To determine the strain along [010] under uniaxial stress that gives Ag2GeS3 (Cmc2_1) a minimum direct gap of 6.94 eV (within 0.01 eV), I performed calculations with LC-ωPBE in VASP 6.6.1. The crystal structures used here had previously been relaxed with HSE06. Calculations are available only at the following settings: -3.6, -2.4, -1.2 and 0 %.

A first calculation at 0 % yields 6.97 eV. I began at one end of the range of settings, and the result there was too high. All remaining candidates lie on the opposite side, so the second run uses −1.2 %. It gives 6.94 eV. The result falls within the tolerance, and two runs were enough to reach it.